For ZnTe (zinc blende), the share of Zn replaced by Mg giving a mean nearest-neighbour distance of 2.72 Å, within 0.01 Å, is located through PBE calculations in VASP 6.6.1. The available settings are limited to 0, 25, 50, 75 and 100 %. No other values can be run.

At 100 %, the result is 2.82 Å.

The first run already used a setting at the end of the range, and its value came out too high. That leaves only the settings on one side of it, so the next run uses 50 %. It gives 2.72 Å. With this result inside the tolerance, the search ends. It took two runs.